**Finding the pressure that gives Ti2SnPb3O9 (P4/mmm) a target volume per atom**

Goal of this workflow: a volume per atom of 12.610 Å³ (within 0.040 Å³) for Ti2SnPb3O9 (P4/mmm), reached by adjusting the pressure. Each run is a MACE-MPA-0 calculation in MACE. You can choose from 0, 3, 6 and 12 GPa. Other settings cannot be run.

Running at 0 GPa first, we obtain 13.034 Å³. The result so far is too high. Since pressure lowers the volume per atom, the next run moves to 6 GPa, which gives 12.600 Å³. At 6 GPa we reach 12.600 Å³, so the target is met. In all, two runs were needed. An interpolation between the calculated points puts exactly 12.610 Å³ at around 5.86 GPa.